# Adjusting the thickness of a film with (100) faces to set the density of states near the Fermi level of WP2 (C2/m)

Using VASP 6.6.1 with PBEsol, we search for the thickness of a film with (100) faces at which the density of states near the Fermi level of WP2 (C2/m) comes to 0.50 states/eV per atom within 0.01 states/eV per atom. The choice is restricted to the settings 3.7, 7.4, 11.1 and 14.8 Å, since runs are possible at these values only.

A first calculation at 14.8 Å yields 0.42 states/eV per atom. Next came 7.4 Å, which gave 0.50 states/eV per atom. It was chosen because the first run, made at the outermost setting, had produced a value that was too low, leaving only the settings on one side. This is close enough to the target of 0.50 states/eV per atom, within the tolerance, and the search ends after two runs.